This entry searches 12 crystals that contain antimony for a minimum direct gap of 1.4 eV, within 0.1 eV. Each candidate is calculated in turn with rev-vdW-DF2 in VASP 6.6.1. Earlier calculations provide these values of the formation energy:

```
candidate   structure  formation energy (eV/atom)
ScSbTe2Se         R3m                       -0.78
GeSnSb2Te5        R3m                       -0.14
Y2GeSb2Te7       P3m1                       -0.65
WSiSb2O8           Pm                       -1.96
Bi3SbTe6          R3m                       -0.20
TaPb2SbO6        Pmm2                       -1.84
CuSn2SbCl8       P4mm                       -0.78
ScSbSe3           R3m                       -0.98
GeBiSbTe4          Pm                       -0.14
GeBi3SbSe7       P3m1                       -0.34
AlGe2SbS5        P3m1                       -0.55
NbSn2SbO6        Amm2                       -1.83
```

For crystals that contain antimony, the minimum direct gap mostly falls as the formation energy rises. Earlier results show this. The choice of the next candidate follows it.

The first run is for WSiSb2O8. Its minimum direct gap is 2.2 eV. This is too high. A crystal with a higher formation energy is next: ScSbSe3, with -0.98 eV/atom. It gives 0.8 eV. Below the target. The search turns to NbSn2SbO6, whose formation energy is -1.83 eV/atom, a lower value. Its result is 1.3 eV. The target is met by NbSn2SbO6, whose value is 1.3 eV.